At which biaxial strain in the (100) plane does the band gap of Si3GeO8 (C2/m) come to 3.9 eV, within 0.1 eV? Runs with PBE in VASP were made to find out. Runs were possible only at the following settings: -3, -1.5, 0, +1.5 and +3 %.

The first run, at 0 %, gave 3.5 eV. The value was too low. With only one run, the direction was unknown, so a second run followed at −3 %, giving 4.2 eV.

The last two runs, joined by a straight line, met the target near −1.7 %. The next run used −1.5 %, as near as was available, and gave 3.9 eV. This was close enough to 3.9 eV, and the search was closed after three runs.